Which of 11 crystals of four elements has a maximum zone-centre phonon frequency without LO shift of 150 cm⁻¹, within 20 cm⁻¹? We answer this by calculating one candidate at a time with PET-OMat-S in UPET.

The table below lists the mean atomic mass of each candidate, which is already known.

\begin{tabular}{lrr}
\hline
candidate & structure & mean atomic mass (u) \\
\hline
MgZnCd2Se4 & I-4 & 78.8 \\
MnPtSiGe & P2\_1 & 87.7 \\
Ti3Ta3C4N2 & P4mm & 63.5 \\
InCuAu2Sn2 & Immm & 135.0 \\
TaWMoAs3 & R3 & 114.3 \\
HfNb2WO8 & C2/m & 56.3 \\
ScCuTeS & Pmm2 & 67.0 \\
AlGaSbN & Pmc2\_1 & 58.1 \\
Si2Ge3Pb2C & Amm2 & 87.6 \\
LiLu2ZnIn2 & P-6m2 & 108.6 \\
Sc2FeBiO6 & Cm & 45.1 \\
\hline
\end{tabular}

Earlier results for crystals of four elements show that those with a higher mean atomic mass mostly have a lower maximum zone-centre phonon frequency without LO shift. This guides the choice of the next candidate.

1. We begin with MnPtSiGe. Result: 395 cm⁻¹.
2. We are above the target and go to a higher mean atomic mass: the calculation for TaWMoAs3, with a mean atomic mass of 114.3 u, yields 265 cm⁻¹.
3. That is too high, so a crystal with a higher mean atomic mass is next: InCuAu2Sn2, with a mean atomic mass of 135.0 u. It gives 143 cm⁻¹.

The search is complete: this is the crystal we were after, found after three runs.